**The pressure at which HfSi2GeO8 (P3m1) reaches a desired lattice parameter c**

This search asks which pressure gives HfSi2GeO8 (P3m1) a lattice parameter c of 9.340 Å, to within 0.004 Å. Each step is a MACE-MPA-0 calculation in MACE. We can compute the crystal only at 0, 1.5, 3 and 4.5 GPa.

Starting at 0 GPa, we get 9.416 Å. So far the result is too high, and physics points the way: pressure usually shortens the lattice parameters. The search therefore tries 3 GPa and obtains 9.363 Å. A linear estimate places the target around 4.3 GPa. We take the nearest setting, 4.5 GPa, and obtain 9.338 Å. This one is within the tolerance, and the search finishes.